An ionisation energy of 7.33 eV, within 0.10 eV, is sought among 11 films that contain strontium. For this purpose, the candidates are calculated individually with the unnamed plane-wave code at the r2SCAN level. The candidates are listed below together with their band gap, taken from earlier calculations.

```
candidate            crystal structure                    film  band gap (eV)
SrO2(100)                         Cmcm                   5.2 Å          2.997
SrCaZn4P4(010)                    C2/m                   6.0 Å          1.095
Sr3SiO(100)                       Pnma                  14.1 Å          0.268
Sr2ZrTiO6(100)                    I4/m                  11.2 Å          3.420
Sr3Hg2PbCl12(11-20)                  –  8 Å, Hg at the surface          2.719
Sr5TeSe4(001)                     I4/m                   6.3 Å          2.867
SrMoO4(001)                     I4_1/a                   6.1 Å          4.267
Sr2GaSbO6(100)                    I4/m                   8.3 Å          1.715
Sr2MgSb2(010)                   Cmc2_1                   8.8 Å          1.189
Sr2TiO4(100)                    I4/mmm                   5.8 Å          2.281
Sr2ZnAsP(110)                   Cmc2_1                   4.1 Å          1.366
```

Earlier results for films that contain strontium show that those with a larger band gap mostly have a higher ionisation energy. This was used to guide the choice of candidates. A first calculation is performed for Sr2MgSb2(010) and yields an ionisation energy of 3.23 eV. As the value falls short of the target, a candidate with a larger band gap is chosen, namely SrMoO4(001) (4.267 eV), which yields 7.29 eV. As this value lies within the tolerance of the target, the search among the crystals was concluded with this candidate.